Our task is to find, among 15 crystals of space group R3m, a crystal with an elastic constant C12 of 54 GPa, within 5 GPa. Each candidate gets its own PET-OMat-S calculation in UPET. Earlier calculations already give the volume per atom of each candidate, so we list them here.

| candidate | volume per atom (Å³) |
|---|---|
| LaCu4Pd | 16.29 |
| Si2Ge2PbC5 | 12.68 |
| Al4InSb5 | 31.41 |
| Co2PtRuSi8 | 14.31 |
| Cr2Pt2SnSb | 19.93 |
| Hf2TiNb2N5 | 11.05 |
| Ge7Sn3 | 27.70 |
| GeSe | 23.91 |
| Y2Pd2BiSb | 24.71 |
| Co3Ni2Pd2 | 12.30 |
| CoNiPtSi3 | 13.89 |
| AlGa6Sb4As3 | 27.39 |
| SiGe2Pb | 27.30 |
| GeSnTeS | 27.15 |
| Ti2Al3Co3 | 14.34 |

Earlier results for crystals of space group R3m show that those with a larger volume per atom mostly have a lower elastic constant C12. We use that to pick which candidate to try. We try Si2Ge2PbC5 first and find 68 GPa. Too high. We move to a larger volume per atom and take Co2PtRuSi8, whose volume per atom is 14.31 Å³. It gives 106 GPa. Here Co2PtRuSi8 pulls us away from the target, contrary to what volume per atom suggests. So volume per atom is not all that matters, and we continue. Since we're above the target, we try Cr2Pt2SnSb, with its larger volume per atom of 19.93 Å³. It gives 96 GPa. That is too high, so we pick a crystal with a larger volume per atom: Y2Pd2BiSb, at 24.71 Å³, which gives 55 GPa. This crystal fits 54 GPa, and the search ends here after four runs.